**A screen of sheets that contain selenium for a chosen in-plane Young's modulus**

To find which of 9 sheets that contain selenium reaches an in-plane Young's modulus of 75 N/m within 2 N/m, the candidates are calculated in turn with r2SCAN+rVV10 in the unnamed code. For each candidate, the mean nearest-neighbour distance is already known from previous calculations and is listed below.

```
candidate    mean nearest-neighbour distance (Å)
Mo2Te2SeS                                 2.5353
MoTeSe                                    2.5983
Mo3Se2S4                                  2.4293
GeBi2Te2Se2                               2.9023
GeBi2Te3Se                                2.9599
GeSb2Te2Se2                               2.8504
Pb2SeS                                    2.7229
GeSb2Te3Se                                2.9070
MoSe2                                     2.5265
```

The choice of candidates is guided by earlier results for sheets that contain selenium: there, a larger mean nearest-neighbour distance mostly comes with a lower in-plane Young's modulus.

The search begins with MoSe2, which gives 114 N/m.

Since the value is too high, a candidate with a larger mean nearest-neighbour distance is chosen next. This is GeSb2Te2Se2, whose mean nearest-neighbour distance is 2.8504 Å, and its result is 88 N/m.

The last result exceeds the target, so GeBi2Te3Se is calculated next, with a larger mean nearest-neighbour distance of 2.9599 Å. It gives 76 N/m.

This crystal is the one that was looked for, so the search ends here.